The minimum direct gap of crystals of space group R3m: a screening for a target value

The search covers 9 crystals of space group R3m. The target is a minimum direct gap of 1.21 eV with a tolerance of 0.05 eV, and each candidate is calculated singly with SG4 in VASP. The table below lists the candidates together with their mean atomic mass, which is already known.

```
candidate  mean atomic mass (u)
AlInAsP                   61.92
AlTlAsP                   84.31
Al2SbAs                   62.66
AlGa3P4                   45.01
B2SbAs                    54.58
Ga3AlN4                   36.52
AlGaAsP                   50.65
MgCd4Te5                 111.19
Ga3AlAs4                  66.98
```

Earlier work on crystals of space group R3m links the mean atomic mass to the minimum direct gap inversely. Where the mean atomic mass is higher, the minimum direct gap mostly falls. This guides the selection. AlGa3P4 is calculated first. The result is 1.75 eV. Too high a value calls for a higher mean atomic mass. The candidate Al2SbAs, with 62.66 u, is calculated next and gives 0.39 eV. Fitting a straight line through the last two results points to a mean atomic mass of about 52.02 u. AlGaAsP is the closest candidate left, at 50.65 u, and gives 1.20 eV. With this result the sought crystal is found. The search is complete.